Biaxial strain in the (001) plane as a control on the band gap of MgZnCd2Te4 (Cm)

Using PBE0@PBE in GPAW 26.7.0, the biaxial strain in the (001) plane is varied until the band gap of MgZnCd2Te4 (Cm) lies within 0.002 eV of 2.454 eV. The crystal structures had been relaxed with PBE before these calculations. Only the settings -2, -1, 0, +1 and +2 % were available for the runs.

At 0 %, the first run yields 2.420 eV. The result lies below the target. To find out which way to move, the next run is made at +1 %, which gives 2.327 eV. Moving the wrong way, the value drifted from the target, so the search turns to -1 %, which gives 2.450 eV. The direction was right, the distance not. At -2 %, further on, the result is 2.455 eV. With this value inside the tolerance, the search stops after four runs. Between the runs, an interpolation places the setting for exactly 2.454 eV near -1.80 %.